## Picking one of the crystals of space group Pnma by its band gap

The goal is to find which of 9 crystals of space group Pnma has a band gap of 2.207 eV, within 0.200 eV. The band gap is calculated with HSE06@PBE in GPAW 26.7.0, one candidate at a time. These calculations start from structures that had already been relaxed with PBE. The following table gives the mean atomic mass of each candidate, which is already known.

| candidate | mean atomic mass (u) |
|---|---|
| SeO3 | 31.74 |
| AgS | 69.97 |
| CsSrBr3 | 92.05 |
| ZnSO4 | 26.91 |
| AgSe | 93.42 |
| SrSnSe3 | 88.65 |
| CdSnO3 | 55.82 |
| AgTe | 117.73 |
| SrZrO3 | 45.37 |

Earlier results for crystals of space group Pnma show a trend. Those with a higher mean atomic mass mostly have a smaller band gap. We use this to guide the choice.

The first crystal to be calculated is SrSnSe3. It gives 0.841 eV. Since the value is too low, the search moves to a lower mean atomic mass. The next candidate is AgS, with 69.97 u. It gives 1.682 eV. A linear estimate from the last two results gives a mean atomic mass of about 58.31 u. The closest remaining candidate is CdSnO3, at 55.82 u. Its result is 2.147 eV. The target of 2.207 eV is met within the tolerance. The search over crystals took three runs.